A survey of crystals of space group C2/m for a target formation energy

Among 8 crystals of space group C2/m, we seek one whose formation energy is -2.43 eV/atom within 0.10 eV/atom, calculating candidates one by one with r2SCAN in the unnamed plane-wave code.

The table below lists the mean nearest-neighbour distance of each candidate, taken from calculations carried out previously.

| candidate | mean nearest-neighbour distance (Å) |
|---|---|
| CsNa3S2 | 2.8506 |
| MgP2O6 | 1.5772 |
| Sr4SnPbO8 | 2.1708 |
| TaNbO5 | 1.9269 |
| MgNb2O6 | 1.8719 |
| Nb2V2WMo | 2.7143 |
| CaMg2Hg3O6 | 2.0291 |
| Rh2Ru5 | 2.6522 |

Earlier results for crystals of space group C2/m show that those with a larger mean nearest-neighbour distance mostly have a higher formation energy, and this guides the choice of candidate. The calculation for Rh2Ru5, the first candidate, yields 0.07 eV/atom. To lower the result, a candidate with a smaller mean nearest-neighbour distance is needed, and MgP2O6 (1.5772 Å) is calculated next, giving -2.34 eV/atom. The target of -2.43 eV/atom is matched to within the tolerance, and the search among the crystals stops here.